The aim is to find the biaxial strain in the (100) plane at which the mean nearest-neighbour distance of NbAs (I4_1md) reaches 2.624 Å, within 0.003 Å. Calculations with PET-OMat-S in UPET answer this. The set of possible settings was limited to -3, -1.5, 0, +1.5 and +3 %.

At +3 %, the calculation yields 2.662 Å.

The value obtained so far is too high. Since stretching a crystal usually moves its atoms apart, the search moves to 0 %. This run gives 2.636 Å.

By a linear estimate, the target lies at roughly -1.4 %. The run is made at -1.5 %, the nearest available setting. It returns 2.622 Å.

The tolerance is met, and the search stops after three runs.